## Search over biaxial strain in the (0001) plane for a target minimum optical phonon frequency in VC (WC type)

The biaxial strain in the (0001) plane is sought at which VC (WC type) has a minimum optical phonon frequency of 506 cm⁻¹ (tolerance 3 cm⁻¹). Runs are done with MACE-MPA-0 in MACE. Runs can only be made at the following settings: -2, -1, 0, +1 and +2 %.

The initial calculation is made at 0 % and returns 473 cm⁻¹. The result lies below the target. A second run at −2 % is made to find the direction and yields 505 cm⁻¹. This agrees with the target within tolerance, which ends the search.